Searching among crystals that contain tantalum for a target minimum direct gap

Among 14 crystals that contain tantalum, the aim is to find one with a minimum direct gap of 2.7 eV, within 0.1 eV, calculating one candidate at a time with PBE in VASP 6.6.1. Values of the mean nearest-neighbour distance, known from earlier calculations, are collected below for all candidates.

\begin{tabular}{lrr}
\hline
candidate & structure & mean nearest-neighbour distance (Å) \\
\hline
Li2TaNbO6 & C2/c & 1.98 \\
HfTa2ZnO8 & P2 & 1.96 \\
KYTaBiO6 & P4mm & 2.17 \\
TaBi3O7 & P-1 & 2.09 \\
YTaPb2S6 & C2/m & 2.57 \\
KLiTa2O6 & R3m & 2.02 \\
Na2TaNbO6 & Fm-3m & 2.15 \\
TaSbO5 & I4mm & 1.91 \\
Ta3Al3N8 & R-3m & 1.99 \\
ZrTa2CdO8 & Cm & 1.98 \\
Ca2TaBiO6 & Pmm2 & 2.06 \\
TaAlFe2 & Heusler & 2.56 \\
TaNbAl2N4O2 & P1 & 1.84 \\
Ba2Ta2O7 & Imma & 2.10 \\
\hline
\end{tabular}

Among crystals that contain tantalum, a larger mean nearest-neighbour distance has mostly gone with a smaller minimum direct gap in earlier results, and the choice of candidates follows this.

For KYTaBiO6, the first candidate, the minimum direct gap comes out as 2.2 eV. Since the value is too low, a crystal with a smaller mean nearest-neighbour distance is chosen next. This is TaBi3O7, with 2.09 Å, and it gives 2.6 eV. Since the result is close enough to the target of 2.7 eV, this is the crystal sought, found after two runs.